# Finding a wanted maximum zone-centre phonon frequency without LO shift among crystals of three elements

My question here is which of 12 crystals of three elements reaches a maximum zone-centre phonon frequency without LO shift of 236.6 cm⁻¹, with a tolerance of 30.0 cm⁻¹. I answered it by calculating candidates one after another with PET-OMAD-S in UPET.

The candidates and their known mean atomic masses are as follows.

```
candidate  structure  mean atomic mass (u)
AlB3N4         P-43m                 14.43
ScPO4       I4_1/amd                 23.32
PtIrW2          Pmm2                188.75
TiNbRu2      Heusler                 85.73
Ga5AsP4        I-4m2                 54.74
TiMoN          I-4m2                 52.61
TaNb3Sb4        Pmm2                118.34
Zn2AsBr          R3m                 71.40
ScAgO2      P6_3/mmc                 46.21
InBi2N3       I4/mmm                 95.80
Ba3Sc2S6      I4/mmm                 63.11
Al4SbP3          R3m                 40.33
```

Earlier results for crystals of three elements show that those with a higher mean atomic mass mostly have a lower maximum zone-centre phonon frequency without LO shift. I use this to guide the choice of the next candidate.

1. The first candidate is Ga5AsP4, with a maximum zone-centre phonon frequency without LO shift of 369.1 cm⁻¹.
2. Too high. The next choice is therefore TiNbRu2, with a higher mean atomic mass of 85.73 u. Its result is 238.1 cm⁻¹.

The search is over: this is the crystal that meets the target of 236.6 cm⁻¹.